### Which of the crystals that contain ruthenium has the wanted net spin moment per atom

The target is a net spin moment per atom of 0.394 μB, within 0.010 μB. There are 10 crystals that contain ruthenium to choose from. Candidates are calculated one by one, using PBEsol in FLEUR. These calculations used fixed structures. They had been relaxed earlier with PBE. The density of states near the Fermi level of every candidate is known from earlier calculations. Here they are.

| candidate | DOS within 0.2 eV of the Fermi level (states/eV per atom) |
|---|---|
| AlNi6Ru (P4/mmm) | 1.21 |
| AlCoRuSn (P4mm) | 0.40 |
| MnRu3 (Pmmm) | 1.12 |
| TaRuC2 (P4/mmm) | 0.75 |
| CoNiPtRu (Pmmm) | 1.60 |
| RuPbO3 (R3m) | 0.58 |
| CoAgRu2 (Pmmm) | 1.41 |
| La2AlRuO6 (P4/mmm) | 0.37 |
| Hf2RuSiN4 (Pmmm) | 0.45 |
| Ru4SiPb (P-6m2) | 1.44 |

The choice is guided by earlier results. In crystals that contain ruthenium, the density of states near the Fermi level and the net spin moment per atom mostly rise together. A higher density of states near the Fermi level points to a larger net spin moment per atom.

The first candidate is La2AlRuO6. Its net spin moment per atom comes out at 0.000 μB. The value is too low. The next crystal, MnRu3, has a higher density of states near the Fermi level: 1.12 states/eV per atom. It gives 0.395 μB. This is the crystal we were looking for.